We search 13 crystals that contain selenium for one with a minimum direct gap of 0.28 eV within 0.06 eV, calculating the minimum direct gap with G0W0@PBE in VASP for one candidate at a time. We use crystal structures that were previously relaxed with PBE+D3(BJ). The following table gives the mean atomic mass of each candidate, available before the search.

| candidate | structure | mean atomic mass (u) |
|---|---|---|
| Sb2Te2Se | R3m | 115.54 |
| GaInSe2 | P-3m1 | 85.62 |
| BiAsTeSe2 | R3m | 113.89 |
| WTeSe | P-6m2 | 130.14 |
| PtSnSe2S2 | P2/m | 89.31 |
| HfSeS | P2_1/m | 96.51 |
| Mo2Se3S | P-6m2 | 76.81 |
| In4Se3S | Pm | 91.03 |
| Mo2SeS3 | P3m1 | 61.18 |
| CaSe2 | I4/mmm | 66.01 |
| Sb2TeSe2 | R-3m | 105.81 |
| Sn3Se4S2 | C2/m | 81.79 |
| ZnSe | wurtzite | 72.18 |

In earlier results for crystals that contain selenium, the minimum direct gap is mostly smaller where the mean atomic mass is higher. This guides which candidate we examine next.

The first candidate, GaInSe2, gives 1.16 eV.

To bring the value down, we select Sb2Te2Se, whose mean atomic mass of 115.54 u is higher, and obtain 0.24 eV.

This crystal meets the requirement, and no further candidates need checking.